Out of 11 crystals of space group Pmmn, the search looks for one with a volume per atom of 11.5 Å³ ± 0.4 Å³. Each candidate is calculated in turn with rev-vdW-DF2 in VASP.

Listed below is the mean atomic mass of each candidate, which is known beforehand.

| candidate | mean atomic mass (u) |
|---|---|
| TiClO | 33.1 |
| GaInN2 | 53.1 |
| FeClO | 35.8 |
| Sn2PbO3 | 82.1 |
| BSbN2 | 40.1 |
| NiSBr | 56.9 |
| Pb2AsF | 127.1 |
| TiBrO | 47.9 |
| MoTeSe | 100.8 |
| WMoS4 | 68.0 |
| CrClO | 34.5 |

Earlier results for crystals of space group Pmmn show that those with a higher mean atomic mass mostly have a larger volume per atom. This guides the choice of the next candidate. For GaInN2, the first crystal calculated, the volume per atom is 13.2 Å³. The value is above the target. Next comes a crystal with a lower mean atomic mass: BSbN2, at 40.1 u. Its result is 11.7 Å³. This value lies within the tolerance, which identifies the crystal sought. The search stops after two runs.